Which of 10 crystals that contain cobalt has a mean nearest-neighbour distance within 0.02 Å of 2.16 Å? Candidates are calculated one by one with PBE in the unnamed plane-wave code. Known values of mean atomic mass for all candidates are listed here.

```json
[
  {"candidate": "MnCoNiPt (P4/mmm)", "mean atomic mass (u)": 91.9},
  {"candidate": "CoTe (NiAs type)", "mean atomic mass (u)": 93.3},
  {"candidate": "Co2O3 (R-3c)", "mean atomic mass (u)": 33.2},
  {"candidate": "Co3NiSi8 (C2/m)", "mean atomic mass (u)": 38.3},
  {"candidate": "Al8CoCuRu2 (P4/mmm)", "mean atomic mass (u)": 45.0},
  {"candidate": "Co11Ru (Pmm2)", "mean atomic mass (u)": 62.4},
  {"candidate": "Co5Pd2 (R-3m)", "mean atomic mass (u)": 72.5},
  {"candidate": "MnGaCo2 (Heusler)", "mean atomic mass (u)": 60.6},
  {"candidate": "Co2NiPdGe4 (Pm)", "mean atomic mass (u)": 71.7},
  {"candidate": "CoMo2S4 (C2/m)", "mean atomic mass (u)": 54.2}
]
```

Earlier results for crystals that contain cobalt show that those with a higher mean atomic mass mostly have a larger mean nearest-neighbour distance. This guides the choice of the next candidate.

MnCoNiPt is calculated first and gives 2.54 Å.

To bring the value down, CoMo2S4 is calculated next, with a lower mean atomic mass of 54.2 u. It yields 2.33 Å.

Since the value is above the target, a crystal with a lower mean atomic mass is chosen next. This is Co3NiSi8 (38.3 u), which gives 2.31 Å.

Above target. Next is Co2O3, chosen for its lower mean atomic mass (33.2 u), with the result 1.90 Å.

No remaining candidate has a mean atomic mass between 33.2 u and 38.3 u, which is where the results and the search rule place the wanted crystal. The search therefore ends without a match after four runs. Of the crystals computed, Co3NiSi8 came closest, with 2.31 Å.